Volume per atom of Cd2TeSe (P3m1) as a function of pressure

At what pressure does the volume per atom of Cd2TeSe (P3m1) come to 29.269 Å³, within 0.200 Å³? To answer this, we carried out PBEsol calculations with SIESTA. Only the settings 0, 2, 4 and 8 GPa are accessible in these calculations.

A first run at 0 GPa gives 31.339 Å³. Our value is too high. We know that pressure lowers the volume per atom, so the next setting to try is 4 GPa, and it yields 29.198 Å³.

The result falls within the tolerance, which completes the search after two runs. Interpolation between the runs suggests that the value equals 29.269 Å³ at about 3.87 GPa.